Runs with PBEsol in Quantum ESPRESSO were made to find the biaxial strain in its plane at which ZrSn3S8 (single layer) had a minimum direct gap of 1.123 eV, within 0.010 eV. The set of settings at which runs could be made was restricted to -2.4, -1.2, 0, +1.2 and +2.4 %.

The search began at 0 %, which gave 1.197 eV. The result was too high. With only one point, the direction was unknown, so -1.2 % was tried next, and it gave 1.232 eV. Following a straight line through the last two points, the target was expected at about +2.5 %. The next run, at +2.4 %, gave 1.057 eV. The last two runs, joined by a straight line, pointed to about +1.0 %. At +1.2 %, the closest available setting, the result was 1.123 eV. The tolerance was met at this point, and the search ended.